# Searching crystals that contain molybdenum for a wanted elastic constant C33

The goal is an elastic constant C33 of 452.68 GPa, within 20.00 GPa. The candidates are 15 crystals that contain molybdenum. We compute them one by one using PBEsol in the unnamed code.

We start from what earlier calculations give us. That is the formation energy of every candidate, listed below.

```
candidate  structure  formation energy (eV/atom)
RuMoSiC         P3m1                      -0.023
TaRh6Mo        P-6m2                      -0.441
HfMoN2          P312                      -1.070
MoB2        I4_1/amd                      -0.351
Al5CuWMo      P4/mmm                      -0.198
TiNbMo2N4       P3m1                      -1.013
VMo2N3           R32                      -0.823
CrMoC2        P4/mmm                       0.105
NbMo2N3       I4/mmm                      -0.557
Ti2GaMo       P4/mmm                      -0.419
Al3Mo2        I4/mmm                      -0.087
HfMoSi2C4       P3m1                       0.090
TiMoN2           R3m                      -0.887
VMoC            P3m1                      -0.378
VMoC2            R3m                       0.289
```

Here is a rule of thumb for crystals that contain molybdenum. When the formation energy is higher, the elastic constant C33 is mostly lower. Earlier results support this, and we use it to choose. The first candidate is Al5CuWMo. Its elastic constant C33 comes out at 318.32 GPa. That is too low. So we want a crystal whose formation energy is lower. We take TaRh6Mo, with a formation energy of -0.441 eV/atom. It gives 568.76 GPa. Fit a line through the two latest results. It suggests a formation energy of roughly -0.328 eV/atom. Among the rest, MoB2 is closest with -0.351 eV/atom. That gives 537.55 GPa. Here is where the search ends. The results so far, together with the rule we searched by, put the wanted crystal at a formation energy between -0.351 eV/atom and -0.198 eV/atom. None of the untried candidates falls in that window. The closest we got was MoB2, at 537.55 GPa. That took three runs in total.